At which pressure does the mean nearest-neighbour distance of CuBiF4 (R-3m) reach 2.29 Å, within 0.01 Å? Calculations with PET-OMat-S in UPET answer this. Sampling is restricted to 0, 2.5, 5, 7.5 and 10 GPa, with nothing in between.

The search begins at 0 GPa, with a result of 2.35 Å. Next is 2.5 GPa, chosen because pressure usually brings the atoms closer together and the value so far is too high. It gives 2.32 Å. A straight line through the last two runs reaches the target at about 5.0 GPa. The nearest available setting, 5 GPa, gives 2.29 Å. This falls within the tolerance, so the search for 2.29 Å ends with three runs.